To locate the strain along [010] under uniaxial stress at which Cu3Sn (Pmmn) attains a mean nearest-neighbour distance of 2.597 Å within 0.001 Å, we performed PBEsol calculations in VASP at several settings. Runs are available at -2.4, -1.2, 0, +1.2 and +2.4 % and at no other setting.

The search opens with a run at -2.4 %, which gives 2.585 Å. As the current result is too low and stretching a crystal usually moves its atoms apart, the search continues on the side this indicates, with -1.2 %. That run gives 2.597 Å. With this value inside the tolerance, the search is complete after two runs.